Target: a net spin moment per atom of 1.97 μB, within 0.09 μB. Candidates: 11 crystals that contain lead. Each is calculated in turn with PBE, using VASP 6.6.1. Table: mean nearest-neighbour distance for each candidate, from earlier calculations.

\begin{tabular}{lrr}
\hline
candidate & structure & mean nearest-neighbour distance (Å) \\
\hline
GdZnPb & P6\_3/mmc & 2.9947 \\
CaTiRuPbO6 & I-4 & 2.0912 \\
ZrRuPb2O6 & P4/mmm & 2.1841 \\
SrNbCrPbO6 & F-43m & 2.1540 \\
HfMoPb3O7 & I4mm & 2.1752 \\
BaMnPb2 & I4/mmm & 3.1412 \\
Ru4SiPb & P-6m2 & 2.5441 \\
RuPbSe4 & Cmmm & 2.5482 \\
CaMn2Pb2 & I4/mmm & 2.9136 \\
NdTaZnPbO6 & F-43m & 2.1618 \\
GdAgPb & P6\_3/mmc & 3.0234 \\
\hline
\end{tabular}

Guide: among crystals that contain lead, earlier results link a larger mean nearest-neighbour distance with a larger net spin moment per atom in most cases. GdAgPb is calculated first and gives 2.44 μB. The value exceeds the target, so the choice moves to a smaller mean nearest-neighbour distance. CaMn2Pb2 (2.9136 Å) gives 1.46 μB. Linear estimate from the last two results: mean nearest-neighbour distance about 2.9707 Å. The nearest remaining candidate, GdZnPb at 2.9947 Å, gives 2.40 μB. After three runs, the search ends without a match. The results so far and the rule that guided the search put the wanted mean nearest-neighbour distance between 2.9136 Å and 2.9947 Å, but no untried candidate falls in that range. The closest result was that of GdZnPb, at 2.40 μB.